Screening crystals that contain platinum by mean nearest-neighbour distance

Which of 17 crystals that contain platinum has a mean nearest-neighbour distance of 2.00 Å, within 0.04 Å? We calculate the mean nearest-neighbour distance for one candidate at a time, with PBEsol in CP2K.

Each candidate comes with a known mean atomic mass, listed below.

```
candidate       structure  mean atomic mass (u)
AlGaPt       half-Heusler                  97.3
YPtBi        half-Heusler                 164.3
Pt3PbS4              Pmmm                 115.1
CoPtO2               R-3m                  71.5
CoPtB2               Amm2                  68.9
PdPt                 R-3m                 150.8
Ni3PtSi2Ge2            Pm                  71.6
ZrPt2Si2           I4/mmm                 107.5
Pd3PtSi4               R3                  78.3
Pt2Ge            P6_3/mmc                 154.3
AgAuPt               C2/c                 166.6
ScPt2W               Amm2                 154.7
Cu3Pt          Cu3Au type                  96.4
TiNiPt2Si4             Pm                  76.1
Co2PdPtSi2          P-4m2                  79.3
ScTaPt2              Amm2                 154.0
La2Hg3Pt3            Amm2                 183.1
```

Earlier data on crystals that contain platinum show a trend. Those with a higher mean atomic mass mostly also have a larger mean nearest-neighbour distance. We let this trend guide the search. The first candidate is Pt2Ge. Its mean nearest-neighbour distance comes out as 2.61 Å. Too high. CoPtB2 has a lower mean atomic mass, 68.9 u. Its result is 2.00 Å. This is the crystal we are looking for, so the search ends.